**Selecting from crystals of space group R-3m by volume per atom**

Our task is to find, among 12 crystals of space group R-3m, a crystal whose volume per atom is 10.917 Å³, within 0.700 Å³. Each candidate is calculated in turn with r2SCAN, using VASP.

The table below lists the mean atomic mass of each candidate, which is already known.

```
candidate   mean atomic mass (u)
AuIrTe2                    161.1
TiMo                        71.9
B6Bi                        39.1
CsYSe2                      94.9
Al4Ni2Rh                    46.9
InTlS2                      95.8
MgGeSb2                     85.1
Zr3Hf2Se10                  94.7
ZrHfN2                      74.4
SrLi2Ga                     42.8
Sc4AlN5                     27.7
CdIr4                      176.3
```

To choose the next candidate, we use a trend seen in earlier results for crystals of space group R-3m: where the mean atomic mass is higher, the volume per atom is mostly larger as well.

1. Our first candidate, CdIr4, has a volume per atom of 15.099 Å³.
2. The value lies above the target. Moving to a lower mean atomic mass, we calculate AuIrTe2, whose mean atomic mass is 161.1 u, and get 27.188 Å³.
3. Contrary to the rule of thumb, AuIrTe2 took us further from the target. The mean atomic mass is evidently not the only factor, so we carry on. Since we are above the target, we choose a crystal with a lower mean atomic mass. Al4Ni2Rh, at 46.9 u, gives 13.447 Å³.
4. Too high, then, and so the next candidate should have a lower mean atomic mass. We take Sc4AlN5 (27.7 u) and find 10.822 Å³.

This crystal meets the requirement, which completes the search.